# Screening crystals that contain indium by formation energy

Our task is to find, among 10 crystals that contain indium, a crystal with a formation energy of -1.35 eV/atom, within 0.06 eV/atom. Each candidate gets its own SevenNet-l3i5+D3(BJ) calculation in SevenNet.

Earlier calculations already give the volume per atom of each candidate, so we list them here.

\begin{tabular}{lrr}
\hline
candidate & structure & volume per atom (Å³) \\
\hline
YAl2InO6 & Imm2 & 10.2 \\
InBPN & R3m & 14.0 \\
Zn3In2O6 & P3m1 & 13.1 \\
ZnIn2Te4 & I-4 & 32.9 \\
Al2GaInSbAs3 & Cm & 25.9 \\
Na2InH4IO4 & P4/nmm & 14.2 \\
Zn3In2S6 & P3m1 & 21.5 \\
Sc3AlInN5 & Cm & 11.0 \\
In2O3 & Ia-3 & 13.4 \\
Ga3In3Se4S2 & Cm & 26.0 \\
\hline
\end{tabular}

Earlier results for crystals that contain indium show that those with a larger volume per atom mostly have a higher formation energy. We use that to pick which candidate to try.

We begin with Zn3In2S6 and get -0.72 eV/atom. Since we're above the target, we try Na2InH4IO4, with its smaller volume per atom of 14.2 Å³. It gives -1.34 eV/atom. So this is the crystal we are looking for, and we stop after two runs.